## Search among crystals of space group Immm that contain oxygen for a given volume per atom

This section searches 11 crystals of space group Immm that contain oxygen for one with a volume per atom of 11.2 Å³ to within 0.2 Å³, calculating the volume per atom of each candidate in turn with PET-OMat-S in UPET 0.3.1.

For all candidates the mean atomic mass is available in advance, as listed below.

| candidate | mean atomic mass (u) |
|---|---|
| BaY2PdO5 | 55.7 |
| TiSn3O8 | 44.3 |
| BaY2NiO5 | 50.4 |
| BaY2PtO5 | 65.6 |
| Li2CuO2 | 21.9 |
| SiGe3O8 | 31.2 |
| NbV2SnO8 | 36.8 |
| Ca2CuO3 | 31.9 |
| HfTi3O8 | 37.5 |
| Na2CuO2 | 28.3 |
| Mg2TaO3 | 46.3 |

In earlier results for crystals of space group Immm that contain oxygen, mean atomic mass and volume per atom mostly rise together, with a higher mean atomic mass corresponding to a larger volume per atom. Candidates are chosen accordingly. First, SiGe3O8 is calculated, giving 9.3 Å³. Since the result falls short of the target, the search turns to TiSn3O8, whose mean atomic mass is higher, at 44.3 u. Its result is 12.1 Å³. A straight line through the last two results puts the target at a mean atomic mass of about 40.1 u. Of the remaining candidates, HfTi3O8 comes nearest (37.5 u). It gives 11.2 Å³. This crystal satisfies the tolerance for the target value 11.2 Å³, which ends the search after three runs.